Among 15 crystals of four elements, we seek one whose minimum direct gap is 1.90 eV within 0.10 eV, calculating candidates one by one with WC in GPAW.

The table below lists the volume per atom of each candidate, taken from calculations carried out previously.

\begin{tabular}{lr}
\hline
candidate & volume per atom (Å³) \\
\hline
AlCu2BSe4 (I-4) & 18.98 \\
GaInB2N4 (P-42m) & 9.23 \\
K2TaNbO6 (P4/mmm) & 12.66 \\
GaCu2BSe4 (I-4) & 19.11 \\
AlSiCN (P3m1) & 10.47 \\
Li2NbVO6 (R3) & 10.06 \\
NaCNO (R3m) & 14.41 \\
Ba2TiPbO6 (Fm-3m) & 14.02 \\
BeCdSeS (P3m1) & 20.55 \\
AlGaB2As4 (P-42m) & 18.01 \\
GaInAsP (Pmm2) & 24.11 \\
BaZrGa2O6 (P4/mmm) & 11.53 \\
Zn3CdSe2S2 (P3m1) & 22.03 \\
ZnGaInTe4 (I-4) & 30.84 \\
InCu2BSe4 (I-4) & 20.24 \\
\hline
\end{tabular}

In earlier results for crystals of four elements, the volumes per atom and minimum direct gaps have mostly moved in opposite directions, a larger volume per atom usually meaning a smaller minimum direct gap. The selection follows this pattern.

The first candidate is Zn3CdSe2S2, whose minimum direct gap comes out at 0.70 eV. The next candidate, AlGaB2As4, has a smaller volume per atom, namely 18.01 Å³, since the last result was too low. Its value is 0.61 eV. Contrary to the rule of thumb, AlGaB2As4 has moved away from the target, and so the volume per atom cannot be the only factor. We carry on with the remaining candidates. The next candidate, BaZrGa2O6, has a smaller volume per atom, namely 11.53 Å³, since the last result was too low. Its value is 2.14 eV. Joining the last two results by a straight line suggests a volume per atom near 12.55 Å³. Among those left, K2TaNbO6 (12.66 Å³) is the nearest and gives 1.96 eV. The target of 1.90 eV is matched to within the tolerance, and the search among the crystals stops here.